The question is which of 15 crystals of three elements has an elastic constant C13 of 20 GPa within 3 GPa. To answer it, we calculate the elastic constant C13 with PBEsol in GPAW 26.7.0, taking the candidates one by one.

From earlier calculations we already know the mean nearest-neighbour distance of each candidate, as listed in the following table.

```
candidate         mean nearest-neighbour distance (Å)
AlTlSe2 (I4/mcm)                                 2.61
Ga6SbAs5 (P31m)                                  2.48
Zn3CdS4 (P3m1)                                   2.34
ScIn2N3 (P-3m1)                                  2.28
ZnGeAs2 (I-42d)                                  2.44
Cd2SnS3 (P-3m1)                                  2.73
Ti3VC4 (I4/mmm)                                  2.12
SnPbSe2 (R-3m)                                   2.99
MgHg2Te3 (I-4m2)                                 2.80
GaInAs2 (P3m1)                                   2.51
LiGaS2 (P-3m1)                                   2.50
B2PN (R3m)                                       1.68
CrAgS2 (P-3m1)                                   2.48
Ga2GeSe (I-42d)                                  2.46
NaInTe2 (I4/mcm)                                 2.98
```

For crystals of three elements, earlier results suggest that the mean nearest-neighbour distance and the elastic constant C13 tend to move in opposite directions: a larger mean nearest-neighbour distance mostly comes with a lower elastic constant C13. This helps us choose among the candidates.

The first candidate is Zn3CdS4, and the calculation gives an elastic constant C13 of 47 GPa. As the last result is too high, we pick AlTlSe2, whose mean nearest-neighbour distance of 2.61 Å is larger, and find 19 GPa. That falls within the tolerance, so the search ends here with this crystal after two runs.